For Al2PN (P3m1), the pressure is varied until the volume per atom reaches 14.09 Å³ within 0.04 Å³, with each run calculated by LDA in GPAW. At settings other than 0, 2.5, 5 and 7.5 GPa, no runs could be done.

Starting at 0 GPa gives a value of 14.65 Å³. Up to this point the value was too high. It is known that pressure lowers the volume per atom, so the search moved to 2.5 GPa and obtained 14.36 Å³.

The last two runs give a linear estimate of about 4.8 GPa. The nearest setting to this is 5 GPa, where the result is 14.10 Å³. This meets the target within the tolerance, which ended the search.